Which pressure yields the wanted lattice parameter a in Bi (R-3m)

Which pressure gives Bi (R-3m) a lattice parameter a of 4.5273 Å? A deviation of up to 0.0040 Å is accepted. The lattice parameter a is calculated with PBEsol in VASP 6.6.1. The choice of setting is limited to 0, 1, 2 and 4 GPa.

We start at 2 GPa and get 4.4843 Å. The result is too low, and pressure usually shortens the lattice parameters. So 0 GPa is the next setting. It yields 4.5279 Å. Close enough to the target of 4.5273 Å. The search ends after two runs. By interpolation, the exact target of 4.5273 Å lies at about 0.03 GPa.